### Matching a target formation energy across crystals of four elements

Which of 12 crystals of four elements reaches a formation energy of -2.800 eV/atom, within 0.100 eV/atom? We answer this with WC in SIESTA, calculating one candidate at a time.

The following table lists the mean nearest-neighbour distance for each candidate, taken from earlier calculations.

\begin{tabular}{lrr}
\hline
candidate & structure & mean nearest-neighbour distance (Å) \\
\hline
BaSrZn2O4 & Amm2 & 2.14 \\
TiVPb2O6 & P4/mmm & 2.10 \\
RbNaBi2F8 & P2/m & 2.36 \\
Mg3CdSe2S2 & Cm & 2.51 \\
MgCdSi2As4 & I-4 & 2.44 \\
Mg4In8Sb3As & Cm & 2.92 \\
Cs2CuBiBr6 & P4/mmm & 2.90 \\
BaSr2Zr3O9 & Cmmm & 2.23 \\
HfSi2SnO8 & I-4m2 & 1.72 \\
Sr2ZrPbO6 & P4/mmm & 2.25 \\
GaCuSeO & R3m & 2.13 \\
Al5Sb3AsP & Cm & 2.50 \\
\hline
\end{tabular}

Earlier results for crystals of four elements show that those with a larger mean nearest-neighbour distance mostly have a higher formation energy. This guides the choice among the candidates.

The search begins with Al5Sb3AsP, which gives -0.277 eV/atom. The result exceeds the target. We pick HfSi2SnO8, with a smaller mean nearest-neighbour distance of 1.72 Å, and obtain -2.758 eV/atom. This crystal meets the target, and the search ends.